Candidates: 12 crystals of three elements. Target mean nearest-neighbour distance: 2.531 Å, within 0.030 Å. Method: r2SCAN in the unnamed code, one candidate at a time. The mean atomic mass of all candidates is already at hand:

| candidate | structure | mean atomic mass (u) |
|---|---|---|
| TaAlO4 | P-4m2 | 45.32 |
| Ge3Sn3P8 | P-6 | 58.70 |
| SrZn2Ag | P4/mmm | 81.56 |
| ScAgGe | P-62m | 75.15 |
| TiRuO4 | Cmmm | 35.49 |
| InBN2 | Cm | 38.41 |
| TiZnO3 | R-3 | 32.25 |
| BaW2Se6 | C2/m | 108.76 |
| V2Zn5In | C222 | 67.95 |
| CoNiO2 | R-3m | 37.41 |
| Co2NiSe4 | spinel | 70.35 |
| Hf2GaC | R-3m | 109.68 |

Among crystals of three elements, a higher mean atomic mass mostly goes with a larger mean nearest-neighbour distance. Earlier results show this. The choice of candidate follows it. The first candidate is InBN2. Its mean nearest-neighbour distance comes out at 1.733 Å. The result falls short of the target. So the search moves to a higher mean atomic mass, picking BaW2Se6 (108.76 u). The result is 2.546 Å. This is the crystal that was looked for. The search took two runs.